The question to be answered is at which biaxial strain in the (0001) plane the mean nearest-neighbour distance of ZnO (wurtzite) reaches 1.9649 Å, within 0.0010 Å. It is answered by calculations with PBEsol in GPAW. Only a limited set of settings is available for the calculations, namely -1.5, -0.75, 0, +0.75 and +1.5 %.

At 0 %, the calculation yields 1.9699 Å. It is known that stretching a crystal usually moves its atoms apart. With the current value too high, the setting is therefore moved to -0.75 %, and 1.9650 Å is obtained. Since this lies within the tolerance, no further run is needed.